Target: a mean nearest-neighbour distance of 2.8911 Å (tolerance 0.0020 Å) for Zr4ZnPt (C2/m), adjusted through the biaxial strain in the (001) plane. Method: PBEsol, VASP 6.6.1. Within this data set, the setting takes the values -1, 0, +1 and +2 % only.

The first run, at 0 %, gives 2.8660 Å. The value obtained so far is too low, and stretching a crystal usually moves its atoms apart. The search therefore moved to +2 %, where the result is 2.8923 Å.

The deviation from the target of 2.8911 Å is within the tolerance, and the search ends after two runs. Interpolation between the runs places exactly 2.8911 Å at about +1.91 %.